Sought: a crystal among 10 crystals that contain vanadium whose density of states near the Fermi level is 0.78 states/eV per atom, within 0.02 states/eV per atom. The density of states near the Fermi level is obtained with MS2 in VASP, for one candidate at a time. The structures used here were obtained beforehand by relaxation with r2SCAN. The candidates are listed below together with their known mean atomic mass.

```
candidate	structure	mean atomic mass (u)
HfTiVN3	P3m1	53
TiTaVGe3	Imm2	83
Nb2VCN2	I4mm	46
ZrTiVN3	P3m1	39
V3W2MoSi3	I4mm	78
TiTaVC3	Imm2	53
Ti2TaVSi4	Pmmm	55
TiTaVSi3	Imm2	61
TiTaVB3	Imm2	52
V3Pb	Pm-3n	90
```

For crystals that contain vanadium, earlier results indicate that the mean atomic mass and the density of states near the Fermi level mostly rise together. Candidates were therefore chosen on this basis.

The calculation for the first candidate, Ti2TaVSi4, yields 0.50 states/eV per atom.

A crystal with a higher mean atomic mass is required, as the last value is too low. V3W2MoSi3, whose mean atomic mass is 78 u, yields 0.58 states/eV per atom.

With the result too low, V3Pb is taken next, as its mean atomic mass of 90 u is higher. It gives 1.25 states/eV per atom.

A straight line through the last two results puts the target at a mean atomic mass of about 82 u. Of the remaining candidates, TiTaVGe3 comes closest with 83 u, and it gives 0.77 states/eV per atom.

The target 0.78 states/eV per atom is thereby met, so this crystal was taken as the one looked for.